Finding the strain along [010] under uniaxial stress that gives a target minimum direct gap for Li2BeSiO4 (Pc)

The aim is the strain along [010] under uniaxial stress at which Li2BeSiO4 (Pc) has a minimum direct gap of 6.159 eV (tolerance 0.005 eV). Runs were done with PBEsol in VASP. There are no runs outside 0, +0.75, +1.5 and +2.25 %, so intermediate settings cannot be checked.

I began at 0 % and got 6.229 eV. Too high at the extreme setting means the remaining settings are all on one side. The next run uses +1.5 % and returns 6.160 eV. This meets the target within the tolerance. Total: two runs.